Among 10 crystals of space group Cm that contain phosphorus, a crystal with a volume per atom of 27.71 Å³, within 0.50 Å³, was sought. Candidates were calculated one after another using PBEsol in VASP.

Values of mean atomic mass, available in advance for all candidates, are listed here.

```
candidate     mean atomic mass (u)
Al3Ga3AsP5                   43.33
Ta3Nb3AsP5                   87.61
Al2GaP3                      36.10
Al3Ga2In3PN7                 43.37
Ga5In2Sb5P2                  89.21
AlIn2Sb2P                    88.52
Ga3In3As4P2                  76.27
Ta2BiPTe4O4                  98.02
Al4In2As5P                   61.93
Al3Ga3As5P                   57.97
```

Candidates were picked using a trend seen in earlier results for crystals of space group Cm that contain phosphorus, where those with a higher mean atomic mass mostly showed a larger volume per atom.

1. The search began with Al2GaP3, whose volume per atom came out as 20.35 Å³.
2. Being too low, the value called for a crystal with a higher mean atomic mass. Ga3In3As4P2, at 76.27 u, was chosen and gave 24.49 Å³.
3. The result was below the target, so the next candidate had a higher mean atomic mass. This was Ga5In2Sb5P2 (89.21 u), which gave 27.41 Å³.

This crystal was within the tolerance of the target, and the search ended after three runs.